Our question: which of 14 crystals of space group P4mm has a minimum optical phonon frequency of 112.5 cm⁻¹, within 5.0 cm⁻¹? We calculate the minimum optical phonon frequency for one candidate at a time, with PBEsol in VASP.

We already know the bulk modulus of every candidate from earlier calculations. Here they are.

```
candidate,bulk modulus (GPa)
ScAl2GaN4,229.93
LiNbO3,120.82
NaLiAg2Se2,43.26
AlCuIrRu,232.88
TiTaAlRu,160.08
CdCoNiGe,152.54
BaCa2AsP,29.58
MnCdCoSi,154.30
TiPbTeO2,95.67
CsRbICl,10.17
TaAlCoPt,230.91
MnCr3AlGa,205.51
Na2Ag2TeSe,36.64
NbPtIrRu,286.87
```

In earlier results for crystals of space group P4mm, bulk modulus and minimum optical phonon frequency mostly rise together. So we pick candidates by their bulk modulus. Our first calculation is for MnCr3AlGa. It gives 148.8 cm⁻¹. Too high, so the next pick has a lower bulk modulus. That is CdCoNiGe, at 152.54 GPa, and it comes out at 98.0 cm⁻¹. A linear estimate gives a bulk modulus of about 167.66 GPa. We choose TiTaAlRu, whose bulk modulus of 160.08 GPa is the closest remaining. The calculation gives 127.5 cm⁻¹. Above the target, so the next candidate should have a lower bulk modulus. MnCdCoSi, at 154.30 GPa, gives 110.8 cm⁻¹. We have found the crystal we were looking for. The search is over.